We look for a band gap of 1.342 eV, to within 0.100 eV, among 15 crystals of space group C2/m that contain iodine, calculating the candidates one by one with PBE+D3(BJ) in VASP.

From earlier calculations, the volume per atom of each candidate is already known, and the table below lists these values.

```
candidate    volume per atom (Å³)
CaCdI4                      37.48
LiBiI4                      36.19
YCI                         23.99
Sc2Bi2As3I3                 29.04
CdHgI4                      35.91
Sb4As3I3                    29.62
GaCuI2Br2                   27.65
La2GeI2                     36.46
Ni3CuI8                     27.88
BiI3                        42.58
YI3                         41.67
SrPbI2Br2                   40.81
GaCuI4                      30.54
Bi4AsTe4I                   32.93
ScAuI4                      34.80
```

To choose the next candidate, we rely on a trend seen in earlier results for crystals of space group C2/m that contain iodine: a larger volume per atom mostly comes with a larger band gap. CdHgI4 goes first, with a band gap of 1.094 eV. Too low, so we move to a larger volume per atom and try CaCdI4 (37.48 Å³). Its result is 2.305 eV. A linear estimate from the last two results places the target near a volume per atom of 36.23 Å³. The closest remaining candidate is LiBiI4, at 36.19 Å³, which gives 1.959 eV. No untried candidate has a volume per atom between 35.91 Å³ and 36.19 Å³, which is where the results so far and the search rule place the wanted crystal. The search therefore closes here, after three runs, with CdHgI4's 1.094 eV as the closest result.